The candidates are 12 crystals that contain platinum. The goal is a Debye temperature of 327.55 K, within 8.00 K. Each candidate is calculated separately with PET-OMat-S in UPET 0.3.1. For each candidate, the mean nearest-neighbour distance is already known from earlier calculations. The table shows these values.

```
candidate     structure  mean nearest-neighbour distance (Å)
Ag4Pt3Ir          P-6m2                                 2.78
NiPtMo2            Pmmm                                 2.59
Co3PtGe4             Pm                                 2.38
Ta8Pt            I4/mmm                                 2.85
Fe2PdPt            P4mm                                 2.58
NiCu2Pt          P4/mmm                                 2.60
NiPtTe2           P-3m1                                 2.71
Al3NiPtIr          P4mm                                 2.57
Al3NiCuPt          Amm2                                 2.55
Ga2Pt      antifluorite                                 2.61
LaCu3Pt2         P6/mmm                                 2.70
MnFeNi5Pt          Imma                                 2.50
```

In earlier results for crystals that contain platinum, the mean nearest-neighbour distance and the Debye temperature mostly move in opposite directions. Candidates with a larger mean nearest-neighbour distance are therefore expected to have a lower Debye temperature. This guides the choice. Candidate one is MnFeNi5Pt. It yields 431.83 K. The result lies above the target. The search moves to a larger mean nearest-neighbour distance. The next candidate is NiPtTe2, with 2.71 Å. It yields 193.34 K. The linear estimate through the last two points is a mean nearest-neighbour distance of about 2.59 Å. No remaining candidate matches it exactly. NiPtMo2 is nearest, at 2.59 Å, and gives 384.80 K. The last two results define a straight line in mean nearest-neighbour distance. This line meets the target near 2.63 Å. Ga2Pt is nearest to that, at 2.61 Å, and gives 178.19 K. Since the value is too low, the next crystal needs a smaller mean nearest-neighbour distance. NiCu2Pt has a mean nearest-neighbour distance of 2.60 Å. Its calculated value is 323.18 K. The target of 327.55 K is met by NiCu2Pt, with 323.18 K.